## Crystals that contain aluminium screened for Debye temperature

The task is to find, among 11 crystals that contain aluminium, one with a Debye temperature of 723.31 K, within 10.00 K. Candidates are calculated one by one with PET-OMAD-S in UPET. Earlier calculations give the mean nearest-neighbour distance for each candidate. The values are listed below.

| candidate | structure | mean nearest-neighbour distance (Å) |
|---|---|---|
| AlGa2In3P6 | C222 | 2.4175 |
| AlGa3In2N6 | Cm | 1.9520 |
| AlIn3As4 | P3m1 | 2.5669 |
| Al2Ga5Bi3As4 | R3m | 2.5280 |
| Al4CoRu3 | Im-3m | 2.5476 |
| AlGa3SbP3 | R3m | 2.3828 |
| AlTlAsP | Pmm2 | 2.4661 |
| Hf4AlN3 | P6_3/mmc | 2.3187 |
| AlIn2Sb2As | I-4m2 | 2.6647 |
| TaAl7Rh3W | P312 | 2.6658 |
| Al6AsN5 | P31m | 1.9411 |

Among crystals that contain aluminium, those with a larger mean nearest-neighbour distance mostly have a lower Debye temperature. We use this trend to choose the next candidate.

The search begins with AlGa3SbP3. The result is 360.59 K. The value falls short. A smaller mean nearest-neighbour distance should help, so Al6AsN5 (1.9411 Å) is next. It gives 723.69 K. The result matches the target within the tolerance. The search ends with this crystal after two runs.